**On the band gap of crystals of four elements and the choice of a crystal with a set value**

Among 13 crystals of four elements, a crystal with a band gap of 1.046 eV, within 0.200 eV, was sought by calculating the band gap of one candidate after another with GLLB-SC in GPAW 26.7.0. All calculations start from geometries that had been relaxed with PBE. The table below gives the known mean atomic mass of every candidate.

| candidate | mean atomic mass (u) |
|---|---|
| MgZnSi2N4 (P2_1) | 25 |
| GeSnSb4Se8 (P1) | 94 |
| Al3In2As3P2 (Cm) | 60 |
| MgAlGaO4 (Imma) | 26 |
| Li2MgSi2O6 (R-3) | 17 |
| Pb6Te3Se2S (C2) | 151 |
| MgZnCdS3 (P3m1) | 50 |
| K6TaNbSe16 (C2) | 74 |
| Tl9SbAs2S9 (P3m1) | 114 |
| Tl9Sb2AsS9 (P3m1) | 116 |
| CaHfAl2O6 (Imm2) | 37 |
| MgZn2Hg3S6 (P3m1) | 79 |
| Ba2Hf2SO5 (Pmmm) | 74 |

Among crystals of four elements, a higher mean atomic mass has in earlier results mostly gone with a smaller band gap, which served as a guide in choosing the next candidate.

1. Starting with GeSnSb4Se8, the calculation gives a band gap of 0.339 eV.
2. The result lies below the target, and the search moves to a lower mean atomic mass. For MgZn2Hg3S6 (79 u) the calculation yields 1.152 eV.

This crystal is therefore the one that was sought, and the search ended there.